## Reaching a target minimum optical phonon frequency in WSeS (single layer) by varying the biaxial strain in its plane

We want the biaxial strain in its plane at which WSeS (single layer) has a minimum optical phonon frequency of 173.20 cm⁻¹. A deviation of up to 0.40 cm⁻¹ is acceptable. The calculations use MACE-MPA-0 in MACE 0.3.16. Only the settings -1.5, 0, +1.5 and +3 % are open to us.

At 0 %, the first run yields 176.43 cm⁻¹. This value is too high. One run does not show which way to go. So a second run is made at +3 %, and it gives 169.36 cm⁻¹.

By a linear estimate, the target lies at about +1.4 %. The nearest setting available is +1.5 %, which yields 173.47 cm⁻¹. This falls within the tolerance. No further runs are needed.